# Finding the strain along [001] under uniaxial stress at which Sc4AlN5 (I4/m) has a given minimum direct gap

We want the minimum direct gap of Sc4AlN5 (I4/m) to be 1.103 eV, within 0.004 eV. The question is which strain along [001] under uniaxial stress gives this. Calculations with PBEsol in GPAW answer it. The runs can be done at -0.75, 0, +0.75 and +1.5 %. No other settings are possible.

The first setting is 0 %. The value there is 1.075 eV. The value falls short of the target. A second point is needed to see the trend. At +0.75 % we get 1.103 eV. That is within the tolerance, and no further run is needed.